To see where the density of TaCuN2 (R-3m) comes to 9.024 g/cm³ within 0.008 g/cm³, I varied the strain along [1-100] under uniaxial stress and calculated each case with PBE in VASP. Runs are possible only at -3, -2, -1 and 0 %.

The first calculation was at 0 %. It came out at 8.967 g/cm³. The value so far was too low. Since stretching a crystal usually lowers its density, I knew which side to go to, and the next run at −1 % gave 9.021 g/cm³. This is close enough to 9.024 g/cm³, and the search ended with that run.